We sought the pressure at which the density of Ge4SnTe5 (I4/mmm) reaches 6.58 g/cm³ to within 0.03 g/cm³, using PBE calculations in VASP 6.6.1. Runs are available at 0, 2, 4 and 6 GPa and at no other settings.

An initial calculation at 0 GPa returned 6.12 g/cm³.

It is known that pressure raises the density. With the current value too low, the search moved to 2 GPa, where the result was 6.36 g/cm³.

The last two results, joined by a straight line, point to about 3.8 GPa. A calculation at the nearest available setting, 4 GPa, gave 6.58 g/cm³.

The result is within the tolerance, and no further runs were needed. In total the search took three runs.